At which pressure does the lattice parameter c of TiTaO4 (P-4m2) reach 4.946 Å, within 0.009 Å? This section answers the question with PET-OMat-S calculations in UPET 0.3.1. Calculations are available only at 0, 4, 8, 12 and 16 GPa.

The initial run is made at 4 GPa and gives 5.075 Å. It is known that pressure usually shortens the lattice parameters. Given a result that is too high, the search continued with 8 GPa, which gave 5.023 Å. The direction was right, but the step fell short, so the search proceeds to 12 GPa. The result is 4.973 Å. From a linear estimate through the last two points, the target lies at about 14.2 GPa. The next run therefore uses 16 GPa and gives 4.927 Å. Between 12 GPa and 16 GPa no further setting is available, and neither of their results lies within the tolerance of the target value. The target, 4.946 Å, would be reached at about 14.3 GPa on a straight line between them. The closest result is that of 16 GPa, 4.927 Å.